Among 14 crystals of space group P4/mmm, one with an effective hole mass of 0.46 mₑ within 0.03 mₑ is sought. Candidates are calculated one after another using AM05 in VASP. Earlier calculations give the minimum direct gap of each candidate, as listed in the following table.

\begin{tabular}{lr}
\hline
candidate & minimum direct gap (eV) \\
\hline
Sr2TiPbO6 & 0.94 \\
SrMgS2 & 1.62 \\
CaZrAl2O6 & 2.42 \\
SrMgO2 & 1.94 \\
HfSnSO2 & 0.66 \\
ScH2F & 2.06 \\
LaScAl2O6 & 2.19 \\
SrMgSe2 & 0.91 \\
TiSnPb2O6 & 1.79 \\
HfPbSO2 & 1.43 \\
BaZrAl2O6 & 2.14 \\
ScAl2GaN4 & 0.67 \\
YScAl2N4 & 0.36 \\
SrZrAl2O6 & 2.32 \\
\hline
\end{tabular}

For crystals of space group P4/mmm, previous results show a larger effective hole mass in most cases where the minimum direct gap is larger. This relation directs the search.

1. HfSnSO2 is taken first and gives 0.12 mₑ.
2. This is too low, so a crystal with a larger minimum direct gap is taken next: HfPbSO2, whose minimum direct gap is 1.43 eV. It gives 0.28 mₑ.
3. The last two results, taken on a straight line, point to a minimum direct gap of about 2.30 eV. The closest remaining crystal, SrZrAl2O6 with 2.32 eV, gives 0.78 mₑ.
4. Joining the two latest results by a straight line gives a minimum direct gap of roughly 1.75 eV for the target. Among those left, TiSnPb2O6 (1.79 eV) is nearest, and its result is 0.47 mₑ.

With its result inside the tolerance, this crystal is the one sought, and no further candidates are examined.